Calculations with PET-MAD-S 1.6 in UPET are used to find the pressure at which Al2O3 (R-3c) has a maximum zone-centre phonon frequency without LO shift of 805 cm⁻¹, to within 3 cm⁻¹. No settings other than 0, 5, 10 and 15 GPa were considered in the runs.

The first calculation, at 5 GPa, results in 765 cm⁻¹.

The value falls short of the target, but the direction of change cannot be told from a single run. A further run at 0 GPa gives 745 cm⁻¹.

A linear estimate from the last two runs places the target at about 15.0 GPa, so the nearest available setting, 15 GPa, is used. It gives 807 cm⁻¹.

The target of 805 cm⁻¹ is met at 15 GPa, with 807 cm⁻¹, after three runs.